The question is at which share of Zn replaced by Mg the density of Zn5CdTe6 (Cm) equals 4.40 g/cm³, to within 0.08 g/cm³. It is answered by r2SCAN calculations carried out in VASP. Runs are available only at the following settings: 0, 20, 60, 80 and 100 %.

The first run is made at 60 % and gives 4.65 g/cm³. The value is too high, and the direction of change is not yet known. A second run at 100 % gives 4.07 g/cm³. The last two results, joined by a straight line, put the target near 77 %. The run is made at 80 %, the closest available setting, and gives 4.35 g/cm³. This is within the tolerance, and the search ends.